### Finding a target elastic constant C12 among crystals with the bcc structure

The task is to find which of 9 crystals with the bcc structure has an elastic constant C12 of 66 GPa, within 5 GPa. We calculate the elastic constant C12 for one candidate at a time with r2SCAN in VASP.

Here are the mean nearest-neighbour distances of the candidates, all from earlier calculations.

| candidate | mean nearest-neighbour distance (Å) |
|---|---|
| Sb | 3.2675 |
| Mg | 3.0740 |
| Cu | 2.4633 |
| Sr | 4.1707 |
| Zr | 3.1009 |
| Ti | 2.8164 |
| Co | 2.4237 |
| Mo | 2.7310 |
| As | 2.8959 |

The choice is guided by what earlier results show for crystals with the bcc structure: where the mean nearest-neighbour distance is larger, the elastic constant C12 is mostly lower.

Our first candidate, Ti, gives an elastic constant C12 of 82 GPa.

The value is above the target, so we go to a larger mean nearest-neighbour distance. As, with 2.8959 Å, gives 63 GPa.

With this result, the crystal we were after has been found.